The question here is at which strain along [001] under uniaxial stress the volume per atom of C (diamond) reaches 5.58 Å³, within 0.01 Å³. Calculations with PBEsol in Quantum ESPRESSO are used to answer it. Runs are possible at -3, -2, -1 and 0 % and at no other setting.

A first run at 0 % gives 5.63 Å³. With the result too high, the choice of the next setting follows from the fact that stretching a crystal usually gives it more volume. Running −1 % gives 5.59 Å³. The value falls within the tolerance of the target, which completes the search in two runs.